Tuning the mean nearest-neighbour distance of Si5Ge6Sn (Cm) by share of Ge replaced by C

At which share of Ge replaced by C does the mean nearest-neighbour distance of Si5Ge6Sn (Cm) come to 2.3047 Å, within 0.0300 Å? I settle this with GFN1-xTB calculations in tblite 0.8.0. The set of settings I can compute is fixed to 0, 16.7, 50 and 100 %, and no other setting can be checked.

I begin with a run at 100 % and obtain 1.9262 Å. The first run, at the extreme end of the available settings, gave a result that was too low, so only the settings on one side of it remain. I continue with 50 %, which gives 2.0745 Å. The last step went the right way, but not far enough. I go on to 16.7 % and obtain 2.2862 Å. The result lies within the tolerance. I end the search after three runs.